**Finding the biaxial strain in the (0001) plane that gives ZrHfTi2Nb2N6 (P3m1) a chosen mean nearest-neighbour distance**

At what biaxial strain in the (0001) plane does the mean nearest-neighbour distance of ZrHfTi2Nb2N6 (P3m1) come to 2.1537 Å, give or take 0.0020 Å? This search answers the question with PBEsol calculations run in VASP 6.6.1. Runs are available at -2.4, -1.2, 0, +1.2 and +2.4 % and at no other settings.

A first calculation at 0 % returns 2.1675 Å. The value obtained so far is too high. Since stretching a crystal usually moves its atoms apart, the next run uses -1.2 %, which gives 2.1570 Å. The change was in the right direction but too small. Going further, to -2.4 %, gives 2.1477 Å. The search ends without a match. The target of 2.1537 Å falls between the results of -2.4 % and -1.2 %, which are adjacent among the available settings, yet neither comes within the tolerance. Of the two, -1.2 % is closer, at 2.1570 Å, and linear interpolation puts the target near -1.6 %.